### Searching among crystals that contain germanium for a chosen net spin moment per atom

The question here is which of 8 crystals that contain germanium has a net spin moment per atom of 0.50 μB, to within 0.03 μB. I calculated the net spin moment per atom of the candidates one after another with BLYP, using VASP 6.6.1. The structures used here had been relaxed with PBEsol in advance.

The density of states near the Fermi level of every candidate is known from earlier calculations and is given in the following table.

| candidate | structure | DOS within 0.2 eV of the Fermi level (states/eV per atom) |
|---|---|---|
| FeGe | P6/mmm | 0.799 |
| Sr2ReGeO6 | P-3m1 | 0.243 |
| FeGe | P6_3/mmc | 1.145 |
| FeGe | P2_13 | 0.865 |
| Fe2Ge | P6_3/mmc | 0.973 |
| Sr2CrGeO6 | P-3m1 | 0.470 |
| FeGe | zinc blende | 1.956 |
| FeRhGe | P-62m | 0.735 |

I chose candidates using a trend seen in earlier results for crystals that contain germanium: those with a higher density of states near the Fermi level mostly also have a larger net spin moment per atom. The first candidate was Fe2Ge, for which I obtained a net spin moment per atom of 1.15 μB. The value exceeds the target. I therefore chose a candidate with a lower density of states near the Fermi level, namely Sr2ReGeO6 (0.243 states/eV per atom), and obtained 0.27 μB. A linear estimate from the last two results places the target near a density of states near the Fermi level of 0.434 states/eV per atom. The nearest remaining candidate is Sr2CrGeO6, with 0.470 states/eV per atom, which gave 0.20 μB. With Sr2CrGeO6, the value went the wrong way, despite the rule of thumb. I conclude that the density of states near the Fermi level is not all that counts, and I continued with the remaining candidates. Since the result is below the target, the next candidate was FeGe (P2_13), with a higher density of states near the Fermi level of 0.865 states/eV per atom. This gave 0.51 μB. With this result inside the tolerance, I identified this crystal as the one sought.